Identification of a crystal with a given band gap among crystals of space group R3m that contain selenium

The question is which of 11 crystals of space group R3m that contain selenium has a band gap of 0.780 eV, within 0.080 eV. The band gap is calculated for one candidate at a time with r2SCAN in VASP. The geometries on which these values rest were obtained by relaxation with PBE.

For all candidates the mean atomic mass is available in advance. It is listed below.

```
candidate   mean atomic mass (u)
Cd5Se2S3                   81.62
Hg5Se2S3                  125.71
Zn4Te3Se                   90.41
GeSnSe2                    87.32
Mg2SeS                     39.91
Hg4SnTeSe4                136.46
YTlSeS                    101.08
Zn5Se2S3                   58.10
Cd4Te3Se                  113.93
MgCr4Se8                   66.47
Zn2Cd3SeS4                 67.52
```

Among crystals of space group R3m that contain selenium, a higher mean atomic mass has mostly gone with a smaller band gap in earlier results, and the choice is made accordingly.

Zn2Cd3SeS4 is calculated first and gives 1.064 eV. Too high a result calls for a higher mean atomic mass. The candidate Cd5Se2S3, at 81.62 u, gives 1.077 eV. The result for Cd5Se2S3 moved away from the target, contrary to the rule of thumb, so the mean atomic mass alone does not determine the outcome. The search continues. Being above the target, the result points to a crystal with a higher mean atomic mass. For Zn4Te3Se, with 90.41 u, the calculation gives 1.069 eV. The result exceeds the target. The next candidate is therefore Cd4Te3Se, whose mean atomic mass is higher at 113.93 u. Its result is 0.734 eV. The crystal sought has thereby been found, after four runs in total.